## VTlAgF6 (F-43m): adjusting biaxial strain in the (111) plane to reach a set mean nearest-neighbour distance

Runs with r2SCAN in VASP search for the biaxial strain in the (111) plane that brings the mean nearest-neighbour distance of VTlAgF6 (F-43m) to 2.0456 Å, within 0.0010 Å. The available settings are -4.5, -3, -1.5 and 0 %, and nothing in between can be run.

Run one: -4.5 %, giving 2.0266 Å. Because stretching a crystal usually moves its atoms apart, a value that is too low calls for a move toward -1.5 %. There the result is 2.0392 Å. Drawing a straight line through the last two results puts the target at about 0.0 %. The run at 0 %, the nearest setting, gives 2.0458 Å. Close enough to 2.0456 Å. The search stops after three runs.